This page records a search among 9 crystals of space group Immm that contain oxygen for a density of 7.837 g/cm³ (tolerance 0.090 g/cm³). Calculations were done one by one with r2SCAN+rVV10 in VASP. The table below lists the mean atomic mass of each candidate, which was already known.

| candidate | mean atomic mass (u) |
|---|---|
| Hf2GeSnO8 | 56.4 |
| SiGeSn2O8 | 38.8 |
| Ag2PdO2 | 70.8 |
| Hf2SiSnO8 | 52.6 |
| Li2PdO2 | 30.5 |
| CuBiO2 | 76.1 |
| SiGe2SnO8 | 35.0 |
| SiGe3O8 | 31.2 |
| SiSnPb2O8 | 57.4 |

For crystals of space group Immm that contain oxygen, earlier results point to a pattern: a higher mean atomic mass usually comes with a higher density. That is what I went by here.

I began with Ag2PdO2 and got 8.774 g/cm³. Too high. I moved to SiSnPb2O8, whose mean atomic mass is lower at 57.4 u, and got 8.047 g/cm³. From a linear estimate over the last two runs, the mean atomic mass should be about 53.5 u. The closest remaining candidate is Hf2SiSnO8 at 52.6 u, which gives 7.894 g/cm³. That matches the target of 7.837 g/cm³ within the tolerance, so this crystal is the one, found after three runs.